The task is to find, among 8 crystals that contain molybdenum, a crystal whose band gap is 0.866 eV to within 0.020 eV. Candidates are computed one by one with HSE06 in PySCF 2.15.1. The geometries used here come from an earlier relaxation with rVV10. The mean atomic mass is already known for every candidate and is listed below.

| candidate | mean atomic mass (u) |
|---|---|
| WMoTe3S (P3m1) | 115.77 |
| MoS2 (R3m) | 53.36 |
| WMoTe2S2 (P3m1) | 99.85 |
| MoTe2 (R3m) | 117.05 |
| WMoS4 (P-6m2) | 68.01 |
| WMoTeS3 (P3m1) | 83.93 |
| WMoTe4 (P-6m2) | 131.70 |
| MoSe2 (R3m) | 84.63 |

In earlier results for crystals that contain molybdenum, candidates with a higher mean atomic mass have mostly had a smaller band gap, which points the search in a useful direction. The first candidate is WMoTe3S, with a band gap of 0.778 eV. To bring the value up, we pick WMoTe2S2, whose mean atomic mass of 99.85 u is lower. This yields 0.869 eV. Since the result lies within the tolerance, this is the crystal sought and no further candidates need checking.